A density of 5.58 g/cm³, within 0.10 g/cm³, is looked for among 10 crystals that contain fluorine. Candidates are calculated singly with PBE+D3(BJ) in CP2K 2026.2.

For each candidate, the mean atomic mass is known beforehand. These values are listed here.

```
candidate                  mean atomic mass (u)
Ba2Cl3F (Pmc2_1)                           66.7
RbF (rock salt)                            52.2
CsCuF2 (R-3m)                              58.6
KF (rock salt)                             29.0
Sn2INF4 (Pmmm)                             56.8
CsPbF3 (cubic perovskite)                  79.4
NaF (rock salt)                            21.0
LuAgPF (R3m)                               83.2
Cs2GeF6 (Fm-3m)                            50.3
SrClF (P4/nmm)                             47.4
```

For crystals that contain fluorine, earlier results indicate that the density is mostly higher when the mean atomic mass is higher. This trend was applied when selecting candidates. The search is started with Sn2INF4. Its density is found to be 3.96 g/cm³. Since the value is too low, a higher mean atomic mass is looked for. CsPbF3 (79.4 u) is chosen and gives 5.62 g/cm³. This crystal matches the target of 5.58 g/cm³ within the tolerance and is taken as the result of the search.